At which share of O replaced by S does the formation energy of Mg3ZnO4 (Cmmm) reach -1.95 eV/atom, within 0.06 eV/atom? This is determined here through PBEsol calculations in GPAW. The admissible settings are limited to 0, 25, 50, 75 and 100 %.

The run at 0 % returns -2.42 eV/atom. An extreme setting was used for the first run, and the resulting value fell short of the target. The remaining settings all lie on one side of it. Of these, 50 % came next and gave -1.52 eV/atom. The straight line through the previous two results meets the target at about 26 %. Taking the nearest available setting, 25 %, the value obtained is -1.94 eV/atom. This meets the target within the tolerance. The search concludes after three runs.